## A target change in volume per atom among hafnium-doped crystals

Task: find, among 16 hafnium-doped crystals, a crystal whose change in volume per atom is 0.65 % (tolerance 0.10 %). Method: SevenNet-0+D3(BJ), program: SevenNet, one candidate per run.

Previous calculations provide the distance to the site's neighbours of all candidates. They are collected in the following table.

```
candidate  crystal structure                      defect  mean distance to neighbours (Å)
Li2TaNbO6                 R3  Hf-doped, cell of 40 atoms                            2.074
Sc2TaNbO8                 P2  Hf-doped, cell of 24 atoms                            2.090
TiSiC2                P6_3mc  Hf-doped, cell of 32 atoms                            2.119
NaScSe2O6               Pnma  Hf-doped, cell of 40 atoms                            2.079
LuTa2InO8                 P2  Hf-doped, cell of 48 atoms                            2.106
YScInN3                 P3m1  Hf-doped, cell of 24 atoms                            2.254
K2TaNbO6                 R3m  Hf-doped, cell of 40 atoms                            2.082
BaTiO3                   R3m  Hf-doped, cell of 35 atoms                            2.043
ScAlGaN3                P3m1  Hf-doped, cell of 24 atoms                            2.187
LiTaO3                   R3c  Hf-doped, cell of 40 atoms                            2.072
TaNb2N3                   Cm  Hf-doped, cell of 36 atoms                            2.235
SnS2               CdI2 type  Hf-doped, cell of 27 atoms                            2.550
Y2AlGaO6                  R3  Hf-doped, cell of 40 atoms                            2.122
YAsO4                 I4_1/a  Hf-doped, cell of 24 atoms                            2.240
InAs             zinc blende  Hf-doped, cell of 54 atoms                            2.564
YScTa2O8                  P2  Hf-doped, cell of 48 atoms                            2.113
```

Among hafnium-doped crystals, a larger distance to the site's neighbours has mostly gone with a smaller change in volume per atom in earlier results. The search uses this as a guide. For Hf-doped InAs, the first candidate, the calculated change in volume per atom is −0.23 %. Since the value is below the target, we move to a smaller distance to the site's neighbours and take Hf-doped SnS2, whose distance to the site's neighbours is 2.550 Å. The result is −1.25 %. The result for Hf-doped SnS2 moved away from the target, against the rule of thumb. The distance to the site's neighbours is therefore not all that counts. The search continues. Since the value is below the target, we move to a smaller distance to the site's neighbours and take Hf-doped YAsO4, whose distance to the site's neighbours is 2.240 Å. The result is −2.67 %. The rule of thumb fails for Hf-doped YAsO4, whose result moved away from the target. So the distance to the site's neighbours is not sufficient as a guide, and the search proceeds. Since the value is below the target, we move to a smaller distance to the site's neighbours and take Hf-doped BaTiO3, whose distance to the site's neighbours is 2.043 Å. The result is 1.34 %. Fitting a straight line to the last two results gives a distance to the site's neighbours of roughly 2.077 Å. Of those left, Hf-doped NaScSe2O6 (2.079 Å) is nearest, and its value is −0.37 %. The linear estimate from the last two results is a distance to the site's neighbours of about 2.058 Å. The closest remaining candidate is Hf-doped LiTaO3, at 2.072 Å, which gives 0.62 %. This crystal meets the target 0.65 % within the tolerance, so it is the one sought. The search ends after six runs.